## Biaxial strain in the (001) plane as a control on the mean nearest-neighbour distance of BaNb2SnO6 (P4/mmm)

We ask at which biaxial strain in the (001) plane the mean nearest-neighbour distance of BaNb2SnO6 (P4/mmm) reaches 2.1901 Å, within 0.0020 Å, and answer with SevenNet-0 calculations in SevenNet. Runs are available at -3, -2, -1 and 0 % and at no other setting.

Our first run uses 0 % and returns 2.2287 Å.

It is known that stretching a crystal usually moves its atoms apart. As the present result is too high, the search continues with −2 % and finds 2.2042 Å.

The linear estimate from the last two runs points to about −3.2 %, so we run at −3 %, the closest available setting. It yields 2.1894 Å.

With this the search reaches 2.1901 Å within the tolerance and stops.

The next table gives each run from the description above in its original order.

```
strain (%),mean nearest-neighbour distance (Å)
0,2.2287
-2,2.2042
-3,2.1894
```